Calculations with PBEsol, run in GPAW 26.7.0, were set up to find the share of Si replaced by Ge at which the shear modulus of Si (diamond) reached 57.3 GPa, give or take 0.5 GPa. Only a fixed set of settings was available for the simulations: 0, 25, 50, 87.5 and 100 %.

The search began at 100 %, which gave 47.6 GPa.
The first run had used the setting at one end of the range, and its value came out too low. That left only settings on one side, so the next run used 50 %, which gave 56.3 GPa.
The change was in the right direction but too small, so 25 % was tried next and gave 58.6 GPa.
No setting hit the mark. The neighbours 25 % and 50 % bracketed 57.3 GPa, yet both missed by more than the tolerance allowed. Of the two, 50 % came closest, with 56.3 GPa, and a straight line through both results crossed the target near 39 %.